### Hunting through crystals of three elements for a target mean nearest-neighbour distance

Using PBE+D3(BJ) in GPAW, I searched 12 crystals of three elements for a mean nearest-neighbour distance of 1.992 Å, within 0.020 Å, one calculation at a time. For every candidate, the mean atomic mass is already known:

```
candidate        mean atomic mass (u)
Hf3TiSe8 (C2/m)                 101.3
NbCoS4 (P-6m2)                   46.7
Ta4Se5S3 (Pm)                   101.2
SiSeS (Ima2)                     46.4
Ga2SeS2 (P-3m1)                  56.5
Zr3TiTe8 (P2/m)                 111.9
AlInO3 (R32)                     38.0
Hf3TeSe5 (Cm)                   117.5
YScCl2 (P2/m)                    51.2
ZrTiS4 (P3m1)                    44.6
GaTlSe2 (P-6m2)                 108.0
NbMoSe4 (Cm)                     84.1
```

To pick the next candidate, I leaned on a pattern seen in earlier results for crystals of three elements: where the mean atomic mass is higher, the mean nearest-neighbour distance is mostly larger as well. First up is YScCl2, with a mean nearest-neighbour distance of 2.593 Å. Since the value is too high, I chose AlInO3, with a mean atomic mass of 38.0 u, which is lower. The result is 1.982 Å. That value is what I was looking for, so the search ends with this crystal.